Screening crystals that contain chromium by mean nearest-neighbour distance

There are 13 crystals that contain chromium to choose from. We want one with a mean nearest-neighbour distance of 2.43 Å, give or take 0.02 Å. We calculate one candidate at a time with PBEsol in VASP. We already know the mean atomic mass for all candidates. The table shows these values.

| candidate | structure | mean atomic mass (u) |
|---|---|---|
| Cr3GaFe3Bi | Pm | 75.28 |
| Cr3Ge | P6_3/mmc | 57.15 |
| NaCrS2 | R-3m | 34.78 |
| TaNbCr4 | P6_3mc | 80.31 |
| MnCrCoRh | P4/mmm | 67.19 |
| CrFe | P4/mmm | 53.92 |
| CrTeO6 | P4/mmm | 34.45 |
| CrFeNiPt | Pmm2 | 90.40 |
| Ti2Cr2C3 | C2/m | 33.68 |
| ZnCr2O4 | I4_1/amd | 33.34 |
| Li2CrO2 | P-3m1 | 19.57 |
| Cs2CrF6 | Fm-3m | 47.98 |
| CrSbO3 | R3c | 44.35 |

I used a trend from earlier results for crystals that contain chromium. In these, a higher mean atomic mass mostly comes with a larger mean nearest-neighbour distance.

First we calculate TaNbCr4. It gives 2.54 Å.

The value is too high, so the next crystal needs a lower mean atomic mass. We try Cr3GaFe3Bi (75.28 u) and get 2.47 Å.

We draw a straight line through the last two results. It meets the target at a mean atomic mass of about 72.41 u. The nearest remaining crystal is MnCrCoRh (67.19 u). Its result is 2.51 Å.

For MnCrCoRh, the result went the wrong way. The rule of thumb does not hold here. The mean atomic mass alone does not decide the result. The search goes on. Since the result is too high, we look for a lower mean atomic mass. Cr3Ge has 57.15 u. Its result is 2.46 Å.

A linear estimate from the last two results gives a mean atomic mass of about 51.13 u. CrFe is the closest of the remaining candidates, with 53.92 u. It gives 2.42 Å.

The value is close enough to 2.43 Å. This crystal is the answer.